At which pressure does H5C9SClO (P-1) reach a minimum direct gap of 1.917 eV, within 0.010 eV? We answer this with HSE06+D3(BJ) calculations in the unnamed code. Before these calculations, the crystal structures were relaxed with r2SCAN+D3(BJ). Runs can only be done at 0, 1.5, 3 and 4.5 GPa.

We start at 0 GPa and obtain 2.018 eV. Because the first run already sat at one end of the range and came out too high, the search can only move to one side. With 1.5 GPa, the result is 1.912 eV. This lies within the tolerance of the target, so the search ends after two runs.